Calculations with PBE in CP2K 2026.2 were made to find at which strain along [001] under uniaxial stress the Fermi velocity of VWN2 (Imm2) would come to 3.78 ×10⁵ m/s, with a tolerance of 0.01 ×10⁵ m/s. Calculations could be performed at 0, +0.8, +1.6 and +2.4 %, and at these settings alone.

The first run, at 0 %, gave 3.83 ×10⁵ m/s.
The first run used the extreme setting at one end of the available range, and its value was already too high. Only settings on one side of it could therefore bring the value down, and the next run used +1.6 %, which gave 3.72 ×10⁵ m/s.
A linear estimate from the last two runs placed the target near +0.73 %. The run was made at the nearest available setting, +0.8 %, and gave 3.78 ×10⁵ m/s.
This lay within the tolerance of the target, and the search ended there after three runs.